From a set of 9 crystals of space group I4/mmm that contain oxygen, a crystal with a mean nearest-neighbour distance of 2.3086 Å (tolerance 0.0100 Å) is sought. The calculations are carried out with r2SCAN in VASP, for one candidate at a time. Each candidate is listed below with its previously known mean atomic mass.

\begin{tabular}{lr}
\hline
candidate & mean atomic mass (u) \\
\hline
Ba2Ti2S5O & 54.67 \\
K2NiO2 & 33.78 \\
In2TeO2 & 77.85 \\
Hf3Ti2O10 & 52.75 \\
Mg3Cu2Cl2O4 & 30.45 \\
Mg2ZnO3 & 27.00 \\
Ba3PdO4 & 72.80 \\
Ca4As2O & 46.59 \\
Ba4TiTa2FeO12 & 60.35 \\
\hline
\end{tabular}

In earlier results for crystals of space group I4/mmm that contain oxygen, those with a higher mean atomic mass have, for the most part, a larger mean nearest-neighbour distance. The selection of candidates takes this into account.

1. Ba4TiTa2FeO12 is taken as the starting candidate, and its mean nearest-neighbour distance is found to be 2.1426 Å.
2. With the value too low, In2TeO2 is chosen next for its higher mean atomic mass of 77.85 u. The calculation returns 2.4217 Å.
3. A straight line through the last two results puts the target at a mean atomic mass of about 70.76 u. Among the remaining candidates, Ba3PdO4 comes nearest, with 72.80 u, and it gives 2.3055 Å.

This is close enough to the target of 2.3086 Å, and the search concludes with this crystal after three runs.